### Setting the minimum direct gap of AlN (wurtzite) by thickness of a film with (10-10) faces

For AlN (wurtzite), we look for the thickness of a film with (10-10) faces that brings the minimum direct gap to 2.91 eV, to within 0.01 eV, using PBE+D3 calculations in SIESTA 5.4.2. The structures used here had been relaxed beforehand with a different method, PBEsol. The available settings are limited to 8.1, 10.8, 13.5 and 16.2 Å.

At 8.1 Å, the first result is 2.72 eV. Run one used an extreme setting, and its value was too low. That leaves settings on one side only, and 13.5 Å comes next, giving 2.91 eV. That is within tolerance of the target, so the search stops here after two runs.